Goal: among 10 crystals that contain strontium, find one whose minimum direct gap is 0.9 eV within 0.1 eV. Calculations use r2SCAN+D4 in the unnamed plane-wave code, one crystal at a time. Each candidate's mean atomic mass is given here:

| candidate | mean atomic mass (u) |
|---|---|
| Sr3SiO (Pnma) | 61.39 |
| SrBiIO2 (Cmcm) | 91.10 |
| SrMg2O3 (Immm) | 30.70 |
| BaSrCu2S2F2 (P4mm) | 56.77 |
| Sr2NF (Fd-3m) | 52.06 |
| SrZnO2 (Pnma) | 46.25 |
| Ba2Sr2P2O (I4/mmm) | 75.41 |
| SrCu2O2 (I4_1/amd) | 49.34 |
| SrSiO3 (cubic perovskite) | 32.74 |
| SrCd2O3 (Immm) | 60.07 |

For crystals that contain strontium, those with a higher mean atomic mass mostly have a smaller minimum direct gap. We use this to choose the next candidate. First candidate: SrMg2O3, with 4.1 eV. Above target. Ba2Sr2P2O has a higher mean atomic mass, 75.41 u, and gives 0.9 eV. This crystal fits, and the search is done after two runs.